The question here is simple: which biaxial strain in the (0001) plane gives Sb2Te2Se (R-3m) a volume per atom of 29.433 Å³, to within 0.030 Å³? We answer it step by step with SevenNet-l3i5+D3(BJ) calculations in SevenNet 0.13.0. Runs are possible at -2, -1, 0, +1 and +2 %, and at no other settings in between or beyond these.

Starting at +1 %, we obtain 29.765 Å³.

At the moment the value is too high. It helps to recall that stretching a crystal usually gives it more volume. Following this, we choose 0 %, and the result is 29.602 Å³.

If we draw a straight line through the last two results, it meets the target at roughly −1.0 %. We therefore run at −1 %, the closest available setting, and get 29.427 Å³.

This is near enough to 29.433 Å³, so we stop after three runs.